This section seeks the biaxial strain in the (10-10) plane that brings the mean nearest-neighbour distance of Al2O3 (R-3c) to 1.794 Å, within 0.002 Å. The calculations are done with rigid-ion Morse in LAMMPS 22 Jul 2025. Within this work, runs are possible at -2.4, -1.6, -0.8 and 0 % and at no other settings.

Starting at 0 %, the calculation gives 1.816 Å. It is known that stretching a crystal usually moves its atoms apart. With the present value too high, the next run therefore uses -0.8 %, which yields 1.806 Å. Drawing a straight line through the last two results puts the target at about -1.76 %, so the next run is at -1.6 %, the nearest setting available. It gives 1.795 Å. The tolerance is satisfied at this point, which concludes the search.

The complete set of runs, arranged in the order in which they were made, is given in the table that follows.

| strain (%) | mean nearest-neighbour distance (Å) |
|---|---|
| 0 | 1.816 |
| -0.8 | 1.806 |
| -1.6 | 1.795 |